We seek, among 10 crystals of three elements, a crystal whose maximum zone-centre phonon frequency without LO shift is 243.79 cm⁻¹ to within 30.00 cm⁻¹. Each candidate is calculated in turn using PBEsol in VASP.

From earlier calculations, the candidates have the following volume per atom:

```
candidate	structure	volume per atom (Å³)
ZnAl6Hg	P4/mmm	16.8
MgSO4	I-4	17.3
RbBrO3	R3m	17.6
Zr3NbN4	Cmmm	11.5
YInAg2	Heusler	20.3
NaGaSe2	I-42d	26.1
CoW2B2	Immm	10.1
InSbS2	P-6m2	25.3
Mg3H3N	Pm-3m	10.5
LiTiO2	I4_1/amd	8.5
```

In earlier results for crystals of three elements, crystals with a larger volume per atom mostly have a lower maximum zone-centre phonon frequency without LO shift. This rule, which applies to crystals of three elements, directs the search.

1. A first calculation, for Mg3H3N, yields a maximum zone-centre phonon frequency without LO shift of 1035.44 cm⁻¹.
2. The value exceeds the target, so the choice moves to a larger volume per atom. InSbS2 (25.3 Å³) gives 281.55 cm⁻¹.
3. A straight line through the last two results puts the target at a volume per atom of about 26.0 Å³. Of the remaining candidates, NaGaSe2 comes nearest (26.1 Å³). It gives 253.65 cm⁻¹.

The condition is satisfied, and the search is complete after three runs.